**Picking out a crystal of wanted maximum zone-centre phonon frequency without LO shift from crystals of three elements**

We search 11 crystals of three elements for one with a maximum zone-centre phonon frequency without LO shift of 583.7 cm⁻¹, within 20.0 cm⁻¹, computing candidates one by one with PET-MAD-S 1.6 in UPET. Known values of the volume per atom, taken from earlier calculations, are given for all candidates in the table.

```
candidate  structure  volume per atom (Å³)
Mg10InTl          C2                22.689
Hf3Si3N8        R-3m                10.734
Li4BrN          R-3m                13.742
MgSn2As2        R-3m                24.197
Nb4AsP3           C2                16.382
GaIr2Sb        P-6m2                17.910
K4Br3Cl         Cmmm                30.406
Zr5TiN6         C2/m                11.776
KNi2Se2       I4/mmm                20.037
Na3YF6        P2_1/c                14.039
AlGa4Sb5         R3m                29.035
```

Earlier results for crystals of three elements show that those with a larger volume per atom mostly have a lower maximum zone-centre phonon frequency without LO shift. This guides the choice of candidates. A first run on GaIr2Sb yields 189.4 cm⁻¹. Below target, so we choose a smaller volume per atom. Hf3Si3N8 (10.734 Å³) gives 879.3 cm⁻¹. The linear estimate from the last two results is a volume per atom of about 13.809 Å³. Li4BrN, with 13.742 Å³, is nearest among those left and gives 654.1 cm⁻¹. A linear estimate based on the last two results gives a volume per atom of about 14.682 Å³. Of the remaining crystals, Na3YF6 is closest at 14.039 Å³, and its result is 481.1 cm⁻¹. After four runs, no untried candidate has a volume per atom between 13.742 Å³ and 14.039 Å³, which is the range where the results and the search rule place the wanted crystal. Closest was Li4BrN, with 654.1 cm⁻¹.